## Which biaxial strain in the (0001) plane gives Ge (P6_3/mmc) the wanted density?

Here I looked for the biaxial strain in the (0001) plane that gives Ge (P6_3/mmc) a density of 5.07 g/cm³, allowing a deviation of 0.02 g/cm³. All runs used Tersoff in LAMMPS. One thing to be aware of is that the setting cannot be varied freely. Runs are possible at 0, +1.5, +3 and +4.5 % and at no other values.

The first run, at 0 %, gives 5.33 g/cm³. The current result is too high, and stretching a crystal usually lowers its density. Putting those two together, the next setting to try was +1.5 %. It gave 5.20 g/cm³.

A linear estimate from the last two runs suggests +3.0 %. I ran the nearest available setting, +3 %, and got 5.08 g/cm³. Since this is within the tolerance, the search is finished, with three runs in total.